### Adjusting the strain along [001] under uniaxial stress to obtain a chosen volume per atom for AgMo5 (P2/m)

The aim is to find the strain along [001] under uniaxial stress at which the volume per atom of AgMo5 (P2/m) reaches 16.15 Å³, within 0.01 Å³. Calculations with PBE in VASP are used to answer this. Runs can be performed at -2, -1, 0, +1 and +2 %, and at no settings in between.

We start at 0 %, where the calculation yields 16.10 Å³.

At this point the result is too low. It is known that stretching a crystal usually gives it more volume. This points the search toward +2 %, where the value is 16.19 Å³.

From the last two runs, a linear estimate puts the target at about +1.1 %. The closest setting available is +1 %, and there the result is 16.15 Å³.

This is within the tolerance of the target, so the search ends here.